### Which pressure gives In2Pd3PCl (R3m) the wanted volume per atom

The goal is to find the pressure at which the volume per atom of In2Pd3PCl (R3m) comes to 18.7 Å³, give or take 0.1 Å³. The tool for this is SevenNet-l3i5, run in SevenNet 0.13.0. The calculations could be run only at 0, 2.5, 5 and 7.5 GPa.

The search begins at 0 GPa, which gives 19.4 Å³. The result is too high. Basic physics says that pressure lowers the volume per atom. This makes 5 GPa the sensible next setting. It returns 18.2 Å³. Drawing a straight line through the last two results points to about 2.9 GPa. The closest setting we can use is 2.5 GPa. It gives 18.7 Å³. This meets the target closely enough, and the search ends.